For MoSi2 (P6_222), we look for the biaxial strain in the (0001) plane at which the density comes to 6.24 g/cm³, within 0.02 g/cm³. Each run is a calculation with PET-OMAD-S in UPET 0.3.1. Calculations are available only at the following settings: 0, +1.2, +2.4 and +3.6 %.

At 0 %, the first calculation gives 6.37 g/cm³.

The value so far is too high. Since stretching a crystal usually lowers its density, the next setting should lie on the side this indicates, so we try +1.2 %. It gives 6.27 g/cm³.

The change was in the right direction but not large enough. So we move further, to +3.6 %, which gives 6.08 g/cm³.

Since the target falls between the values at +1.2 % and +3.6 %, we try +2.4 %, which lies between them, and obtain 6.18 g/cm³.

Since +1.2 % and +2.4 % are adjacent settings and their results bracket 6.24 g/cm³ without either being close enough, no setting satisfies the target. The best we can do is +1.2 %, which gives 6.27 g/cm³. A straight line through the two results crosses the target near +1.6 %.